Among 11 crystals that contain tin, a crystal with a mean nearest-neighbour distance of 2.6297 Å, within 0.0200 Å, was sought by calculating the mean nearest-neighbour distance of one candidate after another with PBEsol in VASP. The table below gives the known mean atomic mass of every candidate.

\begin{tabular}{lrr}
\hline
candidate & structure & mean atomic mass (u) \\
\hline
SnPb2C & P-4m2 & 136.28 \\
Sc3GeSn & Pm-3m & 65.24 \\
SiSn & NiAs type & 73.40 \\
K2SnO3 & Pnma & 40.82 \\
Si4GeSn & Pmma & 50.61 \\
Ta2InSnS4 & P-6m2 & 90.46 \\
Ni2Au7Sn2Sb & P-3m1 & 154.61 \\
MgGeSnS3 & P3m1 & 51.97 \\
Y2SnPbO6 & R-3 & 59.97 \\
Ta6SnPb & Pm-3 & 176.45 \\
Cr2SnPbO8 & Immm & 46.49 \\
\hline
\end{tabular}

Earlier results for crystals that contain tin show that those with a higher mean atomic mass mostly have a larger mean nearest-neighbour distance, and this trend guided the choice.

1. A calculation for Cr2SnPbO8, the first candidate, yields 1.9415 Å.
2. This is too low, so a crystal with a higher mean atomic mass is taken next: Ta6SnPb, with a mean atomic mass of 176.45 u. It gives 2.7029 Å.
3. From the last two results, a linear estimate points to a mean atomic mass of about 163.96 u. Among the crystals not yet calculated, Ni2Au7Sn2Sb lies nearest, at 154.61 u, and gives 2.6319 Å.

Its result meets the target of 2.6297 Å within the tolerance, which identifies it as the crystal sought.